Target: an electron affinity of 6.3 eV, within 0.2 eV. Candidates: 14 films that contain oxygen. Each is calculated in turn with PW91 in SIESTA 5.4.2. The crystal structures come from an earlier relaxation with PBEsol.

Known band gap, taken from earlier calculations, per candidate:

```
candidate       crystal structure                    film  band gap (eV)
SrZrO3(100)                  Pnma                   8.7 Å            3.6
YAlO3(100)                   Pnma                   5.3 Å            3.4
Sc2TiSiO7(010)                 Cm                   8.7 Å            3.9
MgGeO3(001)                  C2/c                   5.1 Å            2.8
In2O3(100)                   C2/m                   5.8 Å            0.8
Li2NbSbO6(010)               Amm2                  10.0 Å            1.2
AlGaSi2O7(001)                  –  9 Å, Ga at the surface            4.2
Ta2O5(010)                   Cmmm                  19.5 Å            0.8
SiO2(0001)                 P3_221                   5.5 Å            3.6
YNbO4(001)                   P2/c                   5.3 Å            4.1
Al2Si2O7(001)                   –  9 Å, Al at the surface            4.9
RbKCu2O4(010)                Amm2                   4.7 Å            0.9
Sr2ZrHfO6(100)               I4/m                  11.5 Å            3.9
VSnO4(100)                   Cmmm                  13.0 Å            0.4
```

For films that contain oxygen, earlier results indicate that the electron affinity is mostly smaller where the band gap is larger. The search uses this to decide which candidate to try.

The first candidate is MgGeO3(001). Its electron affinity is 3.4 eV. This is too low. The next candidate is VSnO4(100), whose band gap is smaller, at 0.4 eV. It gives 6.3 eV. This crystal meets the target. Done.